### Screening crystals that contain silicon for a wanted formation energy

Out of 11 crystals that contain silicon, which one has a formation energy of -1.74 eV/atom, to within 0.09 eV/atom? I calculated the candidates one by one with BLYP+D3(BJ) in SIESTA 5.4.2. For each candidate we already have the mean nearest-neighbour distance from earlier calculations:

```
candidate             mean nearest-neighbour distance (Å)
Ba2Si (antifluorite)                                3.440
SiO2 (I4_1/amd)                                     1.778
CdSiO3 (R-3c)                                       1.920
ZnSiO3 (R3c)                                        1.837
Mg2SiGeO6 (R3)                                      1.867
Sr2Si (antifluorite)                                3.259
SiO2 (P6_222)                                       1.630
CuSiO3 (R3c)                                        1.827
Sr6SiGeO2 (Imm2)                                    2.652
Mg2Si (antifluorite)                                2.705
SiO2 (C2)                                           1.640
```

To choose the next candidate, it helps that for crystals that contain silicon a larger mean nearest-neighbour distance has mostly gone with a higher formation energy in earlier results. The first candidate, Ba2Si, gives -0.45 eV/atom. Since the result is too high, I moved to a crystal with a smaller mean nearest-neighbour distance, namely Sr6SiGeO2 (2.652 Å), which gives -1.78 eV/atom. With this result the crystal counts as a match for -1.74 eV/atom, and no further candidates need to be checked.